Tuning the volume per atom of PbTiO3 (P4mm) by strain along [100] under uniaxial stress

For PbTiO3 (P4mm), we seek the strain along [100] under uniaxial stress at which the volume per atom equals 13.065 Å³ within 0.020 Å³, using PBEsol calculations in Quantum ESPRESSO. For reference, the available settings are -3.6, -2.4, -1.2 and 0 %, and no others.

The first run, at 0 %, gives 12.685 Å³.

Since the first run already used the outermost setting and fell short, only one side of the range is left to try. With -1.2 %, the value comes out at 12.824 Å³.

A linear estimate based on the two most recent runs points to about -3.3 %. Running at the nearest setting, -3.6 %, gives 13.063 Å³.

That is close enough to the target of 13.065 Å³, and the search stops here.

All runs described so far appear in the following table, in the order they were carried out.

| strain (%) | volume per atom (Å³) |
|---|---|
| 0 | 12.685 |
| -1.2 | 12.824 |
| -3.6 | 13.063 |